### A target band gap among crystals of three elements

Which of these 14 crystals of three elements has a band gap of 2.97 eV, within 0.10 eV? We calculate the band gap one candidate at a time with PBEsol+D3(BJ) in GPAW. Structure relaxation was done first, with HSE06+D3, and the values here build on those structures.

This table gives the known mean atomic mass for every candidate.

\begin{tabular}{lr}
\hline
candidate & mean atomic mass (u) \\
\hline
In2TeSe (P-3m1) & 109.05 \\
AlIn3Se4 (Cm) & 85.92 \\
ZnH6C2 (P2\_1/c) & 10.61 \\
H3SeC4 (P2\_1/c) & 16.25 \\
H3C4S (P2\_1/c) & 10.39 \\
AgC2N3 (Cmcm) & 28.99 \\
Te6H2C7 (P-1) & 56.78 \\
InGeTe3 (R-3) & 114.05 \\
H3C4O (P2\_1/c) & 8.38 \\
CuC2N3 (Cmcm) & 21.60 \\
TeH3C4 (P2\_1/c) & 22.33 \\
In8Se5S3 (Cm) & 88.10 \\
H2C7S6 (P-1) & 18.56 \\
AlIn3Se4 (P1) & 85.92 \\
\hline
\end{tabular}

The choice follows a trend seen for crystals of three elements. Earlier results show that a higher mean atomic mass mostly comes with a smaller band gap. The first calculation, for InGeTe3, gives a band gap of 0.49 eV. Too low, which points to a lower mean atomic mass. AgC2N3, at 28.99 u, gives 3.02 eV. That is close enough to 2.97 eV. This crystal is the answer, and the search took two runs.